# Mean nearest-neighbour distance of YSb (rock salt) as a function of pressure

Goal: the pressure where YSb (rock salt)'s mean nearest-neighbour distance comes to 2.9768 Å, within 0.0040 Å. Calculations are done with PBEsol in GPAW 26.7.0. We can run the calculation at 0, 2, 4 and 6 GPa only.

First run: 0 GPa. Result: 3.0536 Å. The result is too high. Recall that pressure usually brings the atoms closer together. We therefore try 2 GPa and get 3.0245 Å. The last two runs give a straight line. It reaches the target at about 5.3 GPa. We run at 6 GPa, the nearest setting, and get 2.9754 Å. This is within the tolerance. The search ends.